The target is a mean nearest-neighbour distance of 2.472 Å for GaIn4AsP4 (Cm), with a tolerance of 0.002 Å. The setting varied is biaxial strain in the (001) plane. Each run is a PBEsol calculation in VASP 6.6.1. Only -2, -1, 0, +1 and +2 % can be used as settings.

First run: 2.481 Å at 0 %. The last result was too high. The choice of the next setting follows from the fact that stretching a crystal usually moves its atoms apart. That setting is -1 %. It yields 2.473 Å. The result meets the target within the tolerance. No further runs are needed.